The aim is to find the strain along [001] under uniaxial stress that brings the uniaxial stress of NbCoCu (Imma) to -3.47 GPa, with a tolerance of 0.40 GPa. Runs were done with PET-OMat-S in UPET. It should be kept in mind that calculations are possible at -2.4, -1.2, +1.2 and +2.4 % and at no other settings.

The first run, at -1.2 %, gives -1.91 GPa. The value so far is too high. Since more stretching needs more tensile stress, the next run uses -2.4 %, which gives -3.71 GPa.

The result is close enough to the target of -3.47 GPa, and two runs were needed in total. Interpolating between the runs, a value of exactly -3.47 GPa is estimated at about -2.24 %.